At which pressure does the lattice parameter a of Ni3Ge (Cu3Au type) come to 3.5345 Å, within 0.0030 Å? This is determined here with r2SCAN calculations carried out in the unnamed plane-wave code. For this question, the available settings are 0, 4, 8 and 12 GPa. Runs at any setting in between cannot be made.

The first calculation, at 12 GPa, gives 3.4748 Å.

Pressure usually shortens the lattice parameters, as is known from physics. With the current value too low, this fixes the side on which the next setting lies, and 8 GPa was therefore run. Its result was 3.4925 Å.

A linear estimate from the last two points puts the target at roughly -1.5 GPa. The next run is therefore made at 0 GPa, the nearest available setting, and gives 3.5326 Å.

This is close enough to the target to end the search, which took three runs in total.